The goal is to find, among 12 crystals that contain rhenium, one with a density of states near the Fermi level of 0.51 states/eV per atom ± 0.04 states/eV per atom. Each candidate is calculated with PBEsol in GPAW. The crystal structures were relaxed beforehand with PBE.

For all candidates, the mean atomic mass is known in advance:

```
candidate,structure,mean atomic mass (u)
FeRe2SnC,P4/mmm,111.8
ReWO6,P4/mmm,58.3
Rh3Re,P6_3/mmc,123.7
TiTaRe2,P2/m,150.3
CrRe2,P-3m1,141.5
GaNiPtRe,F-43m,127.4
ReMoO6,P4/mmm,47.3
Sr2MgReO6,Fm-3m,48.2
AgRe,Cmmm,147.0
PdReAs,P-62m,122.5
NiReP,P-62m,92.0
BaSrMgReO6,F-43m,53.1
```

The choice of candidate follows a trend seen in earlier results for crystals that contain rhenium: a higher mean atomic mass mostly comes with a higher density of states near the Fermi level.

We start with BaSrMgReO6. Its density of states near the Fermi level comes out as 0.44 states/eV per atom. Since the value is too low, we choose ReWO6, whose mean atomic mass is higher at 58.3 u. The result is 0.16 states/eV per atom. The result for ReWO6 moved away from the target, against the rule of thumb, so the mean atomic mass is not all that counts. Since the value is too low, we choose NiReP, whose mean atomic mass is higher at 92.0 u. The result is 0.54 states/eV per atom. The search therefore ends here, with this crystal as the one sought.